**MgO (wurtzite): minimum optical phonon frequency as controlled by biaxial strain in the (10-10) plane**

Target: a minimum optical phonon frequency of 175.66 cm⁻¹ ± 0.60 cm⁻¹ for MgO (wurtzite). The setting varied is biaxial strain in the (10-10) plane, and each run is a PBE calculation in VASP 6.6.1. The available settings are limited to -2, -1, 0, +1 and +2 %.

A first calculation at 0 % returns 186.82 cm⁻¹. This is too high, and a single run does not show which direction to take, so a second run is made at +1 %. It gives 181.53 cm⁻¹. Drawing a straight line through the last two results puts the target near +2.1 %. At +2 %, the nearest setting available, the value is 175.93 cm⁻¹. The result falls within the tolerance, which completes the search.